Reaching a target band gap in InSe (single layer) by adjusting the strain along a shortest lattice vector under uniaxial stress

The target is a band gap of 1.83 eV for InSe (single layer), with a tolerance of 0.01 eV. Runs with r2SCAN in VASP are made at different values of the strain along a shortest lattice vector under uniaxial stress until it is met. No settings other than -0.8, 0, +0.8 and +1.6 % can be run.

The initial run is made at 0 % and gives 1.94 eV. The value so far exceeds the target. To find the direction, a second run is made at +0.8 %, which gives 1.89 eV. Fitting a straight line through the last two runs suggests about +1.76 %. At +1.6 %, the nearest available setting, the value is 1.83 eV. This meets the target of 1.83 eV within the tolerance. Three runs were needed in total.